A search over biaxial strain in the (0001) plane for the wanted mean nearest-neighbour distance of ZrPtSnSe6 (R3)

Take ZrPtSnSe6 (R3). We change its biaxial strain in the (0001) plane until the mean nearest-neighbour distance is 2.5852 Å, within 0.0005 Å. The calculations are rev-vdW-DF2, done in VASP 6.6.1. There are runs at -1.6, -0.8, 0, +0.8 and +1.6 %. Those are the only settings we can use.

The search begins at +0.8 %, which gives 2.5907 Å.

Right now we are too high. From physics, stretching a crystal usually moves its atoms apart. So the next run should use -0.8 %. That run gives 2.5853 Å. This meets the target 2.5852 Å within the tolerance. No more runs are needed.